**Searching among crystals of four elements for a prescribed formation energy**

Calculations with PBEsol+D3(BJ) in VASP are performed on one candidate at a time to find which of 12 crystals of four elements has a formation energy of −1.823 eV/atom, within 0.060 eV/atom. The following table lists the candidates together with their volume per atom, taken from earlier calculations.

```
candidate    structure  volume per atom (Å³)
ZnIn2SiO6        P-6m2                11.386
MgCdHgSe3         P3m1                26.918
ZnIn2GeO6        P-6m2                11.831
Al2In4Sb5P        P3m1                30.175
ZnCdAsBr           R3m                26.926
Cd4TeSe2S        P-42m                27.833
BiSbTe2Se          R3m                29.081
MgGeAsP     I2_12_12_1                22.658
ZnIn2SnO6        P-6m2                12.549
MgCdHgTe3         P3m1                32.824
GaInSbN           Pmm2                20.077
In3AgP2Te2       P-4m2                28.080
```

In earlier results for crystals of four elements, crystals with a larger volume per atom were mostly found to have a higher formation energy, and this was taken into account in choosing the next candidate.

The search is begun with GaInSbN, giving 0.053 eV/atom.

This result is too high, so a crystal with a smaller volume per atom is taken next: ZnIn2SiO6, with a volume per atom of 11.386 Å³. It gives −1.800 eV/atom.

The target of −1.823 eV/atom is reached within the tolerance, and the search was completed after two runs with this crystal.